Which biaxial strain in the (10-10) plane gives AlBAsN (R3m) a volume per atom of 12.82 Å³, within 0.03 Å³, is determined here by calculations with PBEsol in SIESTA. Runs could be performed at 0, +0.8, +1.6 and +2.4 % and at no other settings.

The search begins at 0 %, which gives 12.51 Å³. The value so far was too low. Since stretching a crystal usually gives it more volume, the next run moved to +0.8 %, which gave 12.67 Å³. A straight line through the last two runs reaches the target at about +1.55 %. The nearest available setting is +1.6 %, which gives 12.84 Å³. The result falls within the tolerance, which concluded the search.